**Using biaxial strain in the (001) plane to steer NiSi (P2_13) toward a chosen density**

This search concerns NiSi (P2_13): which biaxial strain in the (001) plane gives a density of 6.50 g/cm³, within 0.01 g/cm³? Each run is a PBEsol calculation in VASP 6.6.1. We can only run the calculations at -1.2, 0, +1.2 and +2.4 %.

First setting: 0 %. Result: 6.46 g/cm³.

The value so far is too low. Since stretching a crystal usually lowers its density, we move to -1.2 %, which gives 6.50 g/cm³. This is within the tolerance, so the search ends here.